**A search among crystals that contain zinc for a given effective electron mass**

The search covers 12 crystals that contain zinc. The goal is an effective electron mass of 0.602 mₑ, within 0.020 mₑ. Each candidate is calculated in turn with rev-vdW-DF2 in VASP 6.6.1. The candidates and their band gaps from earlier calculations are listed in the table.

```json
[
  {"candidate": "Zn5Ge3O8", "structure": "Cm", "band gap (eV)": 0.39},
  {"candidate": "Li2MgZnF6", "structure": "P4/mmm", "band gap (eV)": 3.47},
  {"candidate": "Zn2GeO3", "structure": "P3m1", "band gap (eV)": 0.70},
  {"candidate": "Zn2TeSe", "structure": "R3m", "band gap (eV)": 0.41},
  {"candidate": "ZnHgS2", "structure": "P-3m1", "band gap (eV)": 0.44},
  {"candidate": "CaZnBr4", "structure": "P2/m", "band gap (eV)": 2.75},
  {"candidate": "ZnPb2F6", "structure": "Immm", "band gap (eV)": 3.88},
  {"candidate": "ZnPbNCl", "structure": "P3m1", "band gap (eV)": 1.35},
  {"candidate": "ZnPb2I6", "structure": "P3m1", "band gap (eV)": 1.40},
  {"candidate": "MgZnCl4", "structure": "P-4m2", "band gap (eV)": 3.98},
  {"candidate": "ZnSn7S8", "structure": "Cm", "band gap (eV)": 0.60},
  {"candidate": "ZnCdSn2O4", "structure": "Imm2", "band gap (eV)": 0.96}
]
```

The candidates are crystals that contain zinc. In earlier results for such crystals, a larger band gap mostly went with a larger effective electron mass. This rule guides the search.

The search starts with Zn2TeSe. The result is 0.070 mₑ.

That is too low. The next candidate has a larger band gap. It is ZnPb2F6, at 3.88 eV, and it gives 0.627 mₑ.

A linear estimate from the last two results gives a band gap of about 3.72 eV. The nearest remaining candidate is Li2MgZnF6, with 3.47 eV. Its result is 0.605 mₑ.

This crystal meets the target of 0.602 mₑ. The search stops here.